Task: set the share of Co replaced by Zn so that the lattice parameter a of CoCuSn2 (P-3m1) is 4.0819 Å, within 0.0030 Å. Method: MACE-MPA-0. Program: MACE 0.3.16. The available settings are 0, 11.11, 16.67 and 25 %. No other setting can be run.

The search starts at 11.11 %. The result is 4.0735 Å.

The result lies below the target. A second run at 25 % is needed to find the direction. It gives 4.1172 Å.

The target falls between the runs at 11.11 % and 25 %. The run at 16.67 % lies between them. It gives 4.0908 Å.

The target 4.0819 Å falls between two neighbouring settings, 11.11 % and 16.67 %. Neither result is within the tolerance. The search stops here. The nearest result comes from 11.11 % and is 4.0735 Å. Interpolating linearly, the target would be reached at about 13.8 %.

Each run described above appears in the table, in the order in which it was made.

| share replaced (%) | a (Å) |
|---|---|
| 11.11 | 4.0735 |
| 25 | 4.1172 |
| 16.67 | 4.0908 |